The aim is to determine at which pressure the change in volume per atom of Al2O3 (C2/m) reaches -2.362 %, within 0.200 %. This is addressed with calculations at the PET-OMAD-S+D3(BJ) level in UPET 0.3.1. Calculations are available only at 2.5, 5, 7.5 and 10 GPa.

The first run, at 2.5 GPa, gives -1.303 %. A value that is too high at the very edge of the range leaves only one direction open. Accordingly, 5 GPa is tried next, with a result of -2.497 %. The value is thus close enough to the target of -2.362 %, and the search concludes.